**Exercise: choosing from crystals that contain sulfur by formation energy**

The exercise asked which of 13 crystals that contain sulfur had a formation energy of -0.72 eV/atom, within 0.03 eV/atom. The formation energy was calculated with PET-MAD-S 1.6 in UPET, one candidate at a time.

We already had the mean atomic mass for all candidates, as shown in the table.

```
candidate           mean atomic mass (u)
HgPbSeS (P3m1)                       130
Ge4Te3SeS4 (R3m)                      73
CuBS2 (I-42d)                         35
Li2CdSiS4 (I-42m)                     35
Ti8SeC2S (C222)                       43
Cd2HgSeS2 (Cm)                        95
Mg5Zn3Se4S4 (Cm)                      48
CuBiSCl2 (Cmcm)                       75
KAu3S2 (C2/m)                        116
Cd3Te2S (I4/mmm)                     104
Mg2GaAgS4 (Pmn2_1)                    44
Ga2TeS2 (I4_1md)                      66
Na5LiS6 (Amm2)                        26
```

Among crystals that contain sulfur, earlier results showed that the formation energy was mostly higher where the mean atomic mass was higher. The search followed this trend. The search started with Cd2HgSeS2. Its formation energy was -0.61 eV/atom. Being too high, the result led to the choice of CuBiSCl2, a crystal with a lower mean atomic mass of 75 u, which yielded -0.74 eV/atom. The result was within the tolerance of the target, which identified this crystal as the one sought.